Solution: choosing the biaxial strain in the (001) plane that gives NbAl2Ni (I-4m2) its wanted volume per atom

For NbAl2Ni (I-4m2), find the biaxial strain in the (001) plane at which the volume per atom comes to 14.640 Å³ within 0.030 Å³. Each run is a calculation with PBE in CP2K 2026.2. Results can be obtained for -1.5, 0, +1.5 and +3 %, and for no other settings.

Starting at +1.5 %, the result is 15.008 Å³. The value so far is too high. Since stretching a crystal usually gives it more volume, the next setting is 0 %, which gives 14.823 Å³. From the last two runs, a linear estimate gives about −1.5 %. Of the settings available, −1.5 % is nearest: 14.630 Å³. Here the result meets the target of 14.640 Å³ within the tolerance, and the search is finished.